**What number of layers gives WS2 (P6_3/mmc) the wanted minimum direct gap**

I want the number of layers at which WS2 (P6_3/mmc) has a minimum direct gap of 1.942 eV, to within 0.005 eV. The runs are LDA calculations in GPAW 26.7.0. I can only run the calculations at 1, 2, 3 and 5 layers.

I start at 5 layers, which gives 1.903 eV. My first run was at one end of the range of settings, and its value came out too low. That leaves only settings on one side, so I ran 2 layers next. It gives 1.944 eV. This is close enough to 1.942 eV, and the search ends.